Looking for the strain along [010] under uniaxial stress that gives Si3SnO8 (C2/m) the wanted minimum direct gap

This search looks for the strain along [010] under uniaxial stress that brings the minimum direct gap of Si3SnO8 (C2/m) to 3.454 eV (tolerance 0.020 eV). Calculations use PBEsol in GPAW. The available settings are limited to -3, -2, -1 and 0 %, and the answer must be sought among these.

Starting point 0 %, result 3.341 eV. First run was at the edge of the available settings, and the value fell short. That leaves only settings on one side to try. Running −2 % next: 3.558 eV. A straight line through the last two runs hits the target at about −1.0 %. The nearest available setting is −1 %, which gives 3.448 eV. Close enough to 3.454 eV, so we're done.